At which pressure does the lattice parameter a of MoSi2 (I4/mmm) reach 3.135 Å, within 0.003 Å? Calculations with PBEsol in the unnamed code answer this. The accessible settings are limited to 0, 3, 6 and 12 GPa.

A first run at 0 GPa yields 3.190 Å.

The current value is too high. It is known that pressure usually shortens the lattice parameters, so the search moves to 3 GPa and obtains 3.175 Å.

A straight line through the last two runs reaches the target at about 11.0 GPa. The nearest available setting, 12 GPa, gives 3.135 Å.

The target 3.135 Å is met within the tolerance, which ends the search after three runs.

All runs described above, in order of execution:

| pressure (GPa) | a (Å) |
|---|---|
| 0 | 3.190 |
| 3 | 3.175 |
| 12 | 3.135 |